At which biaxial strain in the (100) plane does the volume per atom of Ti2CN (P4/mmm) reach 9.93 Å³, within 0.01 Å³? I answer this question with calculations using PBE in VASP 6.6.1. Calculations are available only at the following settings: 0, +0.5, +1 and +1.5 %.

At 0 %, the starting point, the result is 9.86 Å³. The search has so far produced a value that is too low. As stretching a crystal usually gives it more volume, the setting to try next is +1 %. Its result is 10.01 Å³. From the last two runs, a linear estimate puts the target at roughly +0.47 %. At +0.5 %, the nearest available setting, the result is 9.93 Å³. The result falls within the tolerance, and three runs were enough to reach it.